The goal is to find the pressure that brings the minimum direct gap of In3TeSeS (Cm) to 0.96 eV, with a tolerance of 0.01 eV. Each run is an HSE06@PBE calculation in GPAW. The structures used here come from an earlier relaxation with r2SCAN+D3(BJ). The available runs cover 0, 1.5, 3 and 4.5 GPa, and no other settings.

The calculation at 0 GPa comes out at 1.11 eV.

With 3 GPa, the next run gives 0.91 eV. This is the only direction left, because the first run used the last setting at one end of the range and its value was too high.

Since the results at 0 GPa and 3 GPa bracket the target, we try 1.5 GPa, which lies between them, and get 0.96 eV.

We are within the tolerance now, so the search stops here after three runs.